**Finding the pressure that sets the minimum direct gap of Si2SnCO8 (C2)**

The target is a minimum direct gap of 2.782 eV for Si2SnCO8 (C2), with a tolerance of 0.005 eV. The pressure is varied, and each setting is calculated with LDA in GPAW. The structures used here were relaxed with PBE before these calculations were made. Only the values 0, 2, 4 and 6 GPa can be sampled in the calculations.

A first run at 2 GPa yields 2.795 eV. The value is too high. With one run, the direction is not yet known. A second run at 6 GPa gives 2.886 eV. The last change moved the value away from the target. At 0 GPa, on the other side, the result is 2.779 eV. The result is within the tolerance, so the search stops. In total we made three runs.